The question here is which strain along [100] under uniaxial stress brings the uniaxial stress of RbTlBi2O4 (C2) to -0.24 GPa, with a tolerance of 0.05 GPa. The runs were done with PBE in GPAW 26.7.0. Keep in mind that runs can be done only at -2, -1, +1 and +2 %.

Our first run is at -2 %. It yields -0.53 GPa.

Our value is too low. It is known that more stretching needs more tensile stress. Following that, we try +1 % and obtain 0.24 GPa.

A straight line through the last two runs reaches the target at about -0.9 %. The nearest available setting is -1 %, which gives -0.26 GPa.

At -1 %, the result of -0.26 GPa meets the target of -0.24 GPa, after three runs.